The goal is a volume per atom of 20.3 Å³, to within 0.6 Å³, among 13 crystals that contain lithium. Candidates are calculated one after another with PBE in VASP.

The mean atomic mass of each candidate, known beforehand, is listed below.

| candidate | mean atomic mass (u) |
|---|---|
| Li3In2 (P-3m1) | 50.09 |
| KLiTa2Al2Bi2O12 (I4mm) | 53.59 |
| Ba2Ca2LiMg3Zn4 (Pm) | 58.02 |
| Li2BiSbO6 (P4/m) | 44.06 |
| BaLiAs (P-6m2) | 73.06 |
| LiScN2O7 (C2) | 17.45 |
| CaLi4CdSn2 (R-3m) | 52.21 |
| Li2Ag2Sn2SbAs3 (Fmm2) | 81.36 |
| LiZn5 (P-62m) | 55.64 |
| LiYNCl (R3m) | 36.33 |
| Li2F (CdI2 type) | 10.96 |
| LiCd (Fd-3m) | 59.67 |
| Li4Cd2PdSn (P4/mmm) | 59.71 |

In earlier results for crystals that contain lithium, mean atomic masses and volumes per atom mostly rise together: a higher mean atomic mass, a larger volume per atom. The selection follows this trend.

The calculation for BaLiAs, the first candidate, yields 27.6 Å³.

The result is above the target. We move to a lower mean atomic mass and take Li3In2 (50.09 u), which gives 20.6 Å³.

This is the crystal that was looked for. Total: two runs.